Among 16 crystals that contain lead, we want one whose maximum zone-centre phonon frequency without LO shift comes to 153.6 cm⁻¹, within 20.0 cm⁻¹. Calculations run one candidate at a time with PET-MAD-S 1.6 in UPET 0.3.1.

Below is the volume per atom of each candidate, as found in earlier calculations.

```
candidate    structure  volume per atom (Å³)
Co2PtPbO4         P2/m                11.367
ZnPbS2            P3m1                26.282
CdPb3Te3S         Pmm2                40.924
Na2SrPbS4        I-42m                26.135
Sn2PbP2          P-4m2                25.155
HfPbSb2S2         P4mm                24.551
MgPbSe2            R3m                32.172
HgPbSe2           P3m1                34.620
SnPbBr2F2         P4mm                22.044
Pb3TeS2          P-3m1                29.389
Ca2Si3Pb3        P-4m2                24.103
LiLaPbP2          Pmmm                22.146
ZnPbS2          I4/mcm                21.033
LiPbP         P4_2/mmc                26.172
CdSn2Pb2Te5       P4mm                32.011
GeSn2Pb           Pmm2                33.882
```

In earlier results for crystals that contain lead, the ones whose volume per atom is larger mostly have a maximum zone-centre phonon frequency without LO shift that is lower, so the volume per atom is a useful guide here. Our first calculation is for ZnPbS2 (I4/mcm) and gives 322.1 cm⁻¹. Being too high, this points towards a larger volume per atom. The candidate CdSn2Pb2Te5, with a volume per atom of 32.011 Å³, gives 134.2 cm⁻¹. With that, the crystal we were after is found, after two runs.